# Which biaxial strain in the (0001) plane gives FePtAs (P-62m) the wanted maximum atomic spin moment

At what biaxial strain in the (0001) plane does the maximum atomic spin moment of FePtAs (P-62m) reach 2.53 μB, within 0.01 μB? Calculations with PBE in GPAW 26.7.0 answer the question. The calculations could be run only at -3.6, -2.4, -1.2 and 0 %.

A first run at 0 % returns 2.62 μB. The first run sat at one end of the range of settings, and its result came out too high. That leaves settings on one side only. The next run, at −2.4 %, gives 2.57 μB. By a linear estimate, the target lies near −4.3 %. The next run uses the closest setting, −3.6 %. It returns 2.54 μB. That counts as a match for 2.53 μB. The search stops after three runs.